The aim is to find the share of P replaced by As at which the mean nearest-neighbour distance of In4SbP3 (I-42m) equals 2.6298 Å, within a tolerance of 0.0030 Å. The calculations use GFN1-xTB in tblite. The set of settings at which calculations were possible is limited to 0, 33.3, 66.7 and 100 %.

The search begins at 100 %, where the value obtained is 2.6605 Å.
A value that is too high at an extreme setting leaves only one direction open. Accordingly, 66.7 % was examined next, and it gave 2.6282 Å.
Since this agrees with the target of 2.6298 Å to within the tolerance, the search concludes after two runs.
Interpolating between the calculated points, a value of exactly 2.6298 Å would correspond to roughly 68.3 %.